## Adjusting pressure to reach a target lattice parameter c in NbVC2 (P-6m2)

This search looks for the pressure that brings the lattice parameter c of NbVC2 (P-6m2) to 5.46 Å within 0.01 Å. All runs use PBE in GPAW. At present, the calculations can be carried out at 0, 5, 10 and 15 GPa only.

The first run, at 0 GPa, gives 5.53 Å. At present the value is too high. Physics tells us that pressure usually shortens the lattice parameters, so 10 GPa comes next. Its result is 5.48 Å. Next, 15 GPa is chosen as the setting nearest to 14.0 GPa, where a straight line through the last two runs meets the target. It gives 5.46 Å. This lies within the tolerance, so the search ends here.